## Searching films that contain tellurium for a target electron affinity

Among 11 films that contain tellurium, we look for an electron affinity of 3.82 eV, with a tolerance of 0.05 eV. The electron affinity is calculated with PBEsol in GPAW, one crystal after another. Earlier calculations give the band gap for every candidate, as listed here.

```
candidate	crystal structure	film	band gap (eV)
Cd4Te2SeS(010)	Cm	8.8 Å	1.372
Ge2Sb2Te5(110)	P-1	10.1 Å	0.236
GeSn2Te2S(11-20)	P3m1	8.4 Å	0.595
MgHgTeSe(11-20)	P3m1	8.9 Å	1.319
Te2Se(100)	C2	10.8 Å	0.589
CsInTe3(010)	P2_1/c	19.9 Å	1.092
Ca2TeSe(11-20)	R3m	9.5 Å	2.447
Ge3Te2S(010)	Cm	6.1 Å	0.454
ZnBeTeS(010)	Cm	7.7 Å	2.267
Cd3TeSe2(11-20)	P3m1	6.6 Å	1.430
Pb2TeS(010)	–	8 Å, S at the surface	0.504
```

In earlier results for films that contain tellurium, a larger band gap usually came with a smaller electron affinity. The search makes use of this.

1. The search begins with Ge3Te2S(010). Its calculated electron affinity is 4.29 eV.
2. The result is above the target. Next is CsInTe3(010), with a larger band gap of 1.092 eV, which gives 3.18 eV.
3. A straight line through the last two points reaches the target at a band gap near 0.724 eV. The best match left is GeSn2Te2S(11-20), with a band gap of 0.595 eV, which gives 4.05 eV.

To sum up the search: to reach 3.82 eV, the wanted crystal would need a band gap somewhere between 0.595 eV and 1.092 eV. This follows from the rule we used and from the results we already have. Among the candidates not yet tried, none has a band gap in that range, so we end the search here. The best we reached was 4.05 eV, for GeSn2Te2S(11-20).